# Determination of the strain along [1-100] under uniaxial stress that gives BN (P6_3/mmc) a prescribed transverse strain

The transverse strain of BN (P6_3/mmc) depends on the strain along [1-100] under uniaxial stress. The setting at which it reaches 0.125 %, within 0.010 %, is located here by calculations with rVV10 in the unnamed plane-wave code. It should be understood that results can be obtained solely at -1.5, -0.75, +0.75 and +1.5 %.

Starting at +1.5 %, one obtains −0.116 %. The next run uses +0.75 % and gives −0.060 %. This setting was chosen because the value so far was too low, and a crystal that is stretched in one direction usually shrinks across it. According to a straight line through the last two points, the target lies at about −1.73 %. Of the available settings, −1.5 % is nearest. It yields 0.128 %. This result agrees with the target of 0.125 % within the tolerance, and the search ends after three runs.

All runs discussed in this entry are summarised in the table below, in chronological order.

| strain (%) | transverse strain (%) |
|---|---|
| 1.5 | −0.116 |
| 0.75 | −0.060 |
| −1.5 | 0.128 |